### Finding the strain along [1-100] under uniaxial stress that gives W2Se3S (P3m1) a set density

We look for the strain along [1-100] under uniaxial stress that brings the density of W2Se3S (P3m1) to 8.86 g/cm³, to within 0.01 g/cm³, with r2SCAN+rVV10 calculations run in VASP 6.6.1. No setting other than -0.75, 0, +0.75 and +1.5 % can be run.

A first calculation at +1.5 % yields 8.74 g/cm³.
So far the result is too low, and stretching a crystal usually lowers its density. The search therefore moves to 0 % and obtains 8.82 g/cm³.
A straight line through the last two results points to roughly -0.75 %. We take -0.75 %, the nearest setting available, and get 8.86 g/cm³.
That meets the target 8.86 g/cm³ within the tolerance. Search complete after three runs.